The question is which pressure gives GaB3AsN3 (Cm) a minimum direct gap of 0.541 eV, within 0.005 eV. Runs at several settings with LDA in CP2K 2026.2 answer it. For reference, the available settings are 0, 2, 3 and 4 GPa, and no others.

The search starts at 4 GPa, with a result of 0.452 eV. Since the first run already used the outermost setting and fell short, only one side of the range is left to try. With 2 GPa, the value comes out at 0.484 eV. The value moved toward the target but did not reach it. Going further, to 0 GPa, gives 0.543 eV. This falls within the tolerance, so the search is complete.